# The share of Ge replaced by Si at which Ge3N4 (I-43d) reaches a given lattice parameter a

The runs below search for the share of Ge replaced by Si that gives Ge3N4 (I-43d) a lattice parameter a of 6.6724 Å, allowing 0.0200 Å either way. They were done with r2SCAN in the unnamed plane-wave code. The settings covered by the runs are 0, 33.3, 50, 83.3 and 100 %. No other settings can be checked with this data.

Starting at 100 %, the calculation gives 6.4427 Å. The first run used a setting at one end of the available range, and its value came out too low. Only settings on one side of it remain, so the next run uses 83.3 %. It gives 6.5032 Å. A straight line through the last two runs reaches the target at about 37 %. The nearest available setting is 33.3 %, which gives 6.6843 Å. Since this falls within the tolerance, the search is complete.